Among 15 crystals that contain gallium, I searched for one with a minimum direct gap within 0.09 eV of 1.55 eV, calculating the candidates one at a time with LDA in CP2K 2026.2. The crystal structures come from an earlier relaxation with PBEsol. The mean atomic mass of each candidate is already known and is listed below.

```json
[
  {"candidate": "GaInSe2", "structure": "Pmn2_1", "mean atomic mass (u)": 86},
  {"candidate": "Na2Ga2Te3Se", "structure": "Fmm2", "mean atomic mass (u)": 81},
  {"candidate": "AlGa3In2P6", "structure": "Cm", "mean atomic mass (u)": 54},
  {"candidate": "Al2GaInP4", "structure": "Cm", "mean atomic mass (u)": 45},
  {"candidate": "AlGa3In4N8", "structure": "P-4", "mean atomic mass (u)": 50},
  {"candidate": "ScGaCu2O4", "structure": "P-3m1", "mean atomic mass (u)": 38},
  {"candidate": "YSc2GaN4", "structure": "I4/mmm", "mean atomic mass (u)": 38},
  {"candidate": "ScGa3O6", "structure": "P-3m1", "mean atomic mass (u)": 35},
  {"candidate": "Y2AlGaO6", "structure": "R3", "mean atomic mass (u)": 37},
  {"candidate": "AlGaCu2O4", "structure": "P-3m1", "mean atomic mass (u)": 36},
  {"candidate": "Ga3AlN4", "structure": "Pmm2", "mean atomic mass (u)": 37},
  {"candidate": "Y2GaInO6", "structure": "P-6m2", "mean atomic mass (u)": 46},
  {"candidate": "GaCuO2", "structure": "P6_3/mmc", "mean atomic mass (u)": 41},
  {"candidate": "Ga2AsP", "structure": "C2/m", "mean atomic mass (u)": 61},
  {"candidate": "AlGaIn2N4", "structure": "P3m1", "mean atomic mass (u)": 48}
]
```

I relied on a trend seen in earlier results for crystals that contain gallium: where the mean atomic mass is higher, the minimum direct gap mostly falls.

A first run for AlGaIn2N4 gives 0.52 eV.

That is too low, so I turned next to a crystal with a lower mean atomic mass: ScGa3O6, whose mean atomic mass is 35 u. It gives 2.32 eV.

A straight line through the last two results puts the target at a mean atomic mass of about 41 u. Of the remaining candidates, GaCuO2 comes nearest, at 41 u. It gives 1.65 eV.

The linear estimate from the last two results is a mean atomic mass of about 42 u. Among the remaining crystals, Al2GaInP4 with 45 u is nearest, and its result is 1.56 eV.

This is the crystal sought, with a value that matches 1.55 eV within the tolerance.